Reaching a target volume per atom in Na3PS4 (P-42_1c) by varying the pressure

Which pressure gives Na3PS4 (P-42_1c) a volume per atom of 19.2 Å³, within 0.2 Å³? We find out by calculation with PBEsol in SIESTA 5.4.2. Only the settings 0, 1.5, 3 and 6 GPa are open to us.

The starting point is 0 GPa. There the value is 20.9 Å³. At this point the value is too high. A known fact helps here: pressure lowers the volume per atom. It points the search toward 3 GPa. The value for 3 GPa is 19.1 Å³. The target was 19.2 Å³. This result lies within the tolerance, so we stop after two runs. To hit exactly 19.2 Å³, interpolation suggests a setting of about 2.83 GPa.